Among 12 crystals of two elements, I want one whose minimum direct gap is 2.5 eV, within 0.2 eV. I run PBEsol+D3 in GPAW 26.7.0, one candidate after another. The geometries come from an earlier r2SCAN+D3(BJ) relaxation. Known mean atomic mass for all candidates:

```
candidate,mean atomic mass (u)
BiS2 (C2/m),91
PbI2 (P6_3mc),154
In2Te5 (Cmc2_1),124
SnO (Pmn2_1),67
BrF3 (Cmc2_1),34
As2Se3 (C2/m),77
SnS2 (CdI2 type),61
H2O (C222_1),6
GaSe (P-6m2),74
H2O (I4_1/amd),6
InSe (P6_3/mmc),97
BiTe2 (C2/m),155
```

I rely on a trend seen in earlier results for crystals of two elements: a higher mean atomic mass usually means a smaller minimum direct gap.

1. The first calculation, for H2O (I4_1/amd), gives 5.8 eV.
2. The result is above the target, so the next pick has a higher mean atomic mass. That is BiS2, with 91 u, and it gives 1.2 eV.
3. A straight line through the last two results puts the target at a mean atomic mass of about 67 u. Of those left, SnO comes nearest, at 67 u. It gives 2.0 eV.
4. A linear estimate gives a mean atomic mass of about 52 u. Among the remaining candidates, SnS2 is closest with 61 u. It gives 1.8 eV.
5. The rule of thumb fails for SnS2: its result moved away from the target. The mean atomic mass alone is not enough. I continue. Since the value is too low, BrF3 is tried next because of its lower mean atomic mass of 34 u. Its result is 2.5 eV.

This crystal meets the target. Done after five runs.